Among 10 crystals of two elements, we search for an electronic permittivity of 6.18, with a tolerance of 0.10. The electronic permittivity is calculated for one candidate after another, with PBE+D3(BJ) in VASP. The table below lists the band gap of each candidate. These values come from earlier calculations.

| candidate | structure | band gap (eV) |
|---|---|---|
| ZnO | rock salt | 0.8 |
| GaCl3 | C2/m | 3.5 |
| HgO | Pnma | 1.1 |
| SiS2 | P2_1/c | 2.9 |
| LiCl | rock salt | 6.7 |
| CrO3 | Ama2 | 1.9 |
| AuCl | P4_2/ncm | 1.9 |
| TaF5 | I4/m | 5.0 |
| ZrS2 | CdI2 type | 0.7 |
| RbBr | CsCl type | 4.1 |

Among crystals of two elements, a larger band gap mostly goes with a lower electronic permittivity. This is known from earlier results. It guided my choice. The search begins with SiS2. Its electronic permittivity is 4.80. Since the result is too low, we look for a smaller band gap. AuCl has 1.9 eV. Its result is 5.38. This is too low. So we pick a crystal with a smaller band gap: HgO, with 1.1 eV. It gives 6.15. This result is within the tolerance, so the search is over. This is the crystal we wanted.